In this part we want to find which of 13 crystals that contain cadmium has a volume per atom of 25.0 Å³, within 0.5 Å³. The volume per atom is calculated for one candidate at a time with SCAN in VASP. Here is the mean atomic mass of each candidate, which is known before the search starts.

```
candidate           mean atomic mass (u)
KCdI2Br (P4/mmm)                   97.04
ZnCd3N (Pm-3m)                     83.32
Mg2CdCu (Heusler)                  56.14
Ga2CdS4 (spinel)                   54.30
MgCd2S3 (Imm2)                     57.55
Y2CdS4 (spinel)                    59.78
MgCd7Si4 (P-43m)                   76.96
Sc2CdS4 (I-4)                      47.22
MgCd2Se3 (P3m1)                    81.01
In2CdS4 (spinel)                   67.18
Al2CdS4 (spinel)                   42.09
Mg2BeCd2HgTe6 (Pm)                104.05
CdGeAs2 (I-42d)                    83.72
```

For crystals that contain cadmium, a higher mean atomic mass usually goes along with a larger volume per atom, based on earlier results. This helped us choose the next candidate.

For ZnCd3N, our first candidate, we get a volume per atom of 19.0 Å³.

This is lower than we want, so we went to Mg2BeCd2HgTe6, whose mean atomic mass of 104.05 u is higher. We get 32.0 Å³.

From a straight line through the last two results, the target lies at a mean atomic mass of about 92.89 u. The nearest candidate left is KCdI2Br, with 97.04 u, giving 38.4 Å³.

For KCdI2Br, the result moved away from the target, against the rule of thumb, so the mean atomic mass is not all that counts. We carried on with the search. To bring the value down, I picked CdGeAs2, with a lower mean atomic mass (83.72 u), and got 25.2 Å³.

That is close enough, so this is the one.